We are given 12 crystals that contain selenium and need one with a Grüneisen parameter of 0.81, to within 0.05. Candidates are calculated one by one using PBEsol in VASP. From earlier calculations we already have the Debye temperature for every candidate:

| candidate | elastic Debye temperature (K) |
|---|---|
| MgSiSe3 (R-3) | 317.6 |
| ZnHgSe2 (P-4m2) | 191.6 |
| Mg4Se3S (Pm-3m) | 423.6 |
| CuSe2 (Pnnm) | 265.1 |
| Zn2TeSe (P-4m2) | 241.4 |
| MgHgSe2 (R3m) | 174.8 |
| Mg4TeSe3 (P-43m) | 223.8 |
| CdPb2SeS2 (P-3m1) | 208.9 |
| La2SeO2 (P-3m1) | 344.0 |
| Zn2SeO (P-4m2) | 301.6 |
| Zn2CdSe3 (I-4m2) | 235.1 |
| SrCa3Se4 (Pm-3m) | 313.1 |

To guide the choice, we use a trend from earlier results for crystals that contain selenium: those with a higher Debye temperature mostly have a larger Grüneisen parameter.

Starting with SrCa3Se4, the calculation gives a Grüneisen parameter of 1.50. To bring the result down, the search picks a crystal with a lower Debye temperature: Zn2CdSe3 (235.1 K). It gives 0.70. Drawing a straight line through the last two points suggests a Debye temperature of roughly 245.8 K. We take Zn2TeSe, with 241.4 K, and obtain 0.85. So Zn2TeSe is the answer, with 0.85, found after three runs.